How to screen crystals that contain magnesium for a target longitudinal speed of sound

This search goes through 15 crystals that contain magnesium to find one with a longitudinal speed of sound of 3.25 km/s, within 0.10 km/s. The longitudinal speed of sound is calculated with PET-OMat-S in UPET, one candidate at a time.

To guide the choice, the table below gives the known mean atomic mass for every candidate.

```
candidate,mean atomic mass (u)
MgAuSb (half-Heusler),114.35
MgZn3Cd3Se7 (R3m),79.32
Mg3Hg3Te5Se (P3m1),115.97
MgAl3 (Cmmm),26.31
Mg3Zn3N4 (P2/m),32.51
Mg2Co3Ni3C2 (P4mm),42.55
MgSnS2 (Pmmm),51.78
MgZn3Se4 (Cm),67.04
MgIr3N (Pm-3m),122.99
Mg3ZnSi2Ge2N8 (P1),28.24
YMgAuSn (F-43m),107.22
Mg2Pd (P6_222),51.68
MgZn7Si4 (P-43m),49.53
MgZnSe2 (Pca2_1),61.91
Mg2ScSe3F (P-6m2),49.93
```

Since earlier results for crystals that contain magnesium show that a higher mean atomic mass mostly comes with a lower longitudinal speed of sound, the mean atomic mass gives us a hint about where to look. As a first try, MgZnSe2 gives 4.33 km/s. The value lies above the target. A crystal with a higher mean atomic mass is therefore next: MgZn3Cd3Se7, whose mean atomic mass is 79.32 u. It gives 3.86 km/s. A straight line through the last two results puts the target at a mean atomic mass of about 101.92 u. Among the crystals left, YMgAuSn comes nearest (107.22 u), and it gives 3.32 km/s. That value is close enough to the target of 3.25 km/s, and this crystal is the one the search was after. It took three runs.